**Setting the volume per atom of Cd3Br4F2 (I4/mmm) by adjusting the pressure**

I want the pressure at which Cd3Br4F2 (I4/mmm) has a volume per atom of 31.58 Å³, to within 0.20 Å³. To find it, I run PBE calculations in CP2K. The settings available to me are 0, 1.5, 3 and 4.5 GPa, and nothing in between.

My first calculation is at 1.5 GPa, and the result is 30.04 Å³. The result is too low. I know that pressure lowers the volume per atom, so the next setting is 0 GPa. It gives 31.64 Å³. This is within the tolerance, so the search ends here after two runs. I estimate by interpolation between the runs that exactly 31.58 Å³ corresponds to about 0.06 GPa.